At which pressure does the lattice parameter c of Sr2HfTiO6 (P4/mmm) come to 3.97 Å, within 0.01 Å? I settle this with PBE calculations in CP2K 2026.2. My calculations are restricted to the settings 0, 4, 8 and 12 GPa, so I cannot evaluate any value in between.

The first run, at 0 GPa, gives 4.06 Å.

So far the value is too high. It is known that pressure usually shortens the lattice parameters. I therefore choose 8 GPa as the next setting and obtain 4.00 Å.

From a straight line through the last two results, I expect the target near 12.0 GPa. At 12 GPa, the nearest setting I can use, the result is 3.97 Å.

This is close enough to 3.97 Å, so no further run is needed.

The table below lists all runs described above, in the order in which I made them.

| pressure (GPa) | c (Å) |
|---|---|
| 0 | 4.06 |
| 8 | 4.00 |
| 12 | 3.97 |